The pressure at which LiNiSO (R3m) attains a given lattice parameter a

A search was made for the pressure at which the lattice parameter a of LiNiSO (R3m) equals 3.007 Å to within 0.005 Å, using PBEsol as implemented in Quantum ESPRESSO 7.5. Only the settings 0, 4, 8 and 16 GPa can be examined, as the runs are restricted to these values.

The value obtained at 0 GPa, the starting point, is 3.041 Å. It is known that pressure usually shortens the lattice parameters. As the result so far was too high, the search continued with 8 GPa, yielding 2.982 Å. From the last two runs, a linear estimate puts the target at roughly 4.6 GPa. The closest setting that can be used is 4 GPa, where the value is 3.009 Å. At 4 GPa, with 3.009 Å, the target of 3.007 Å is met after three runs in total.